The strain along [001] under uniaxial stress is adjusted until the volume per atom of RbGaCuN2 (P-4m2) lies within 0.01 Å³ of 16.54 Å³. Each run uses LDA as implemented in Quantum ESPRESSO 7.5. Only the settings 0, +1, +2 and +3 % are accessible in the calculations.

At 0 %, the result is 16.48 Å³.

The value obtained so far was too low. It is known that stretching a crystal usually gives it more volume. The next run therefore used +1 %, on the side this points to. It gave 16.54 Å³. The target was 16.54 Å³, and this result lies within the tolerance. The search therefore ends.